**Which biaxial strain in the (0001) plane puts the density of states near the Fermi level of ReSeS (P-3m1) where I want it**

Using PBE+D3(BJ) in VASP, I vary the biaxial strain in the (0001) plane until the density of states near the Fermi level of ReSeS (P-3m1) is 0.623 states/eV per atom to within 0.002 states/eV per atom. Runs are possible at -2, -1, 0, +1 and +2 % and at no other setting.

Starting at 0 %, I get 0.640 states/eV per atom. Above target. One run is not enough to choose a direction, so next is −2 %, giving 0.622 states/eV per atom. Close enough to 0.623 states/eV per atom. Search done.